Crystals of three elements and their effective hole masses: finding the one we needed

We had 11 crystals of three elements and wanted one with an effective hole mass of 7.00 mₑ, give or take 0.05 mₑ. Each candidate took its own r2SCAN calculation in VASP, one after the other.

The table below gave the band gap for every candidate, taken from earlier calculations.

\begin{tabular}{lrr}
\hline
candidate & structure & band gap (eV) \\
\hline
LaTeF & P6\_3mc & 1.9 \\
RbKTe3 & Cmc2\_1 & 0.8 \\
YNbO4 & P2/c & 3.9 \\
AlTlTe2 & I4/mcm & 1.0 \\
Sr2SnO4 & I4/mmm & 3.5 \\
Al3AsP2 & Cm & 2.2 \\
Na2HgI4 & P-42m & 2.3 \\
ScTaO4 & C2/m & 4.1 \\
ZnSiSb2 & I-42d & 0.8 \\
SiSn2N4 & spinel & 2.0 \\
Mg3TeSe2 & P6\_3mc & 2.4 \\
\hline
\end{tabular}

The choice was guided by earlier results for crystals of three elements, where those with a larger band gap mostly also had a larger effective hole mass.

The search began with LaTeF, at 0.91 mₑ.

The value was too low. Next came ScTaO4, a crystal with a larger band gap (4.1 eV), and it gave 7.03 mₑ.

That matched the target of 7.00 mₑ, and the search ended after two runs.